Which of 12 crystals that contain sodium has a minimum direct gap of 7.70 eV, within 0.10 eV? To answer this, the minimum direct gap is computed with mBJ, using VASP 6.6.1, for one candidate at a time. Structural relaxation was done separately, with r2SCAN, before the properties were calculated.

The following table gives the known mean atomic mass of every candidate.

```
candidate          mean atomic mass (u)
NaAlSi2O6 (C2/c)                  20.21
NaMgAlSe3 (C2/c)                  51.87
NaMgAlS3 (C2/c)                   28.41
NaNbO3 (R3c)                      32.78
NaMgAlO3 (C2/c)                   20.38
Na2BeSnS4 (I-4)                   37.74
Na3TaO8 (I-42m)                   31.49
Na2Zn2O3 (P2_1/c)                 32.11
NaNbO3 (P4/mbm)                   32.78
NaZr2BiO6 (P4mm)                  51.04
NaSn2BiO6 (P4mm)                  56.54
NaLiY2Se4 (Cm)                    65.45
```

In earlier results for crystals that contain sodium, those with a higher mean atomic mass mostly had a smaller minimum direct gap. The search relies on this trend when choosing candidates.

The calculation for NaMgAlO3, the first candidate, gives 4.99 eV.

This is too low, so the next candidate should have a lower mean atomic mass: NaAlSi2O6, with 20.21 u. It gives 7.76 eV.

That result is within the tolerance, so this is the crystal that was sought.